This entry seeks the biaxial strain in the (111) plane at which LiF (rock salt) has a volume per atom of 8.581 Å³. A deviation of 0.030 Å³ is accepted. The runs use WC in GPAW. Each run must use one of the settings -2, -1, 0, +1 and +2 %.

The first run, at 0 %, gives 8.330 Å³.

The value so far is too low. It is known that stretching a crystal usually gives it more volume. The next setting is chosen on the side this points to. That setting is +2 %. It gives 8.588 Å³.

The tolerance is met. The search is complete after two runs.

A value of exactly 8.581 Å³ is expected near +1.95 %, by interpolation between the runs.